# Locating a target band gap among crystals of space group P31m that contain oxygen

Here the task is to find, among 9 crystals of space group P31m that contain oxygen, a crystal with a band gap of 0.7 eV, within 0.1 eV. The band gap is calculated in SIESTA 5.4.2 with PBEsol, candidate by candidate. The table below lists the formation energy of each candidate, taken from calculations made earlier.

| candidate | formation energy (eV/atom) |
|---|---|
| Na2SO | -1.160 |
| ZnCd5O6 | -1.227 |
| MgZn2Cd3O6 | -1.548 |
| Cd5NiO6 | -1.026 |
| Mn3Co3SO5 | -0.836 |
| Cd5CuO6 | -1.001 |
| Na2SeO | -1.038 |
| MgZn3Cd2O6 | -1.567 |
| MgCd5O6 | -1.430 |

Since earlier results for crystals of space group P31m that contain oxygen mostly pair a higher formation energy with a smaller band gap, the candidates are chosen accordingly.

First, Cd5NiO6 is calculated. Its band gap comes out as 0.0 eV. The value falls short of the target, so the search moves to a lower formation energy, taking MgZn3Cd2O6 (-1.567 eV/atom). Its result is 0.7 eV. The result agrees with 0.7 eV within the tolerance, which identifies this crystal as the one sought.